The aim is to find which of 10 crystals of space group C2 has a density of 6.00 g/cm³, within 0.20 g/cm³. The density is calculated for one candidate at a time with PBEsol in VASP. The candidates and their known mean atomic mass are listed below.

```
candidate       mean atomic mass (u)
HfSiGe2O8                      39.99
Sn9Pb                         127.56
Li4YTaO6                       32.80
In5As3N2                       82.69
Cd2Cu3AgGe2Te8                105.59
Zn3Si2GeP6                     42.57
MgZn3C4N8                      23.78
Ga2Cd2BiSbS8                   67.96
Cu3SbTe2S2                     78.96
Os2N3F3                        59.93
```

Among crystals of space group C2, earlier calculations indicate that those with a higher mean atomic mass generally also have a higher density, and the selection was made on this basis.

For the first candidate, HfSiGe2O8, the density comes out as 3.91 g/cm³. Since the result is too low, In5As3N2 is chosen next for its higher mean atomic mass of 82.69 u. Its calculated value is 6.20 g/cm³. As the result lies within the tolerance, the search ended with this crystal.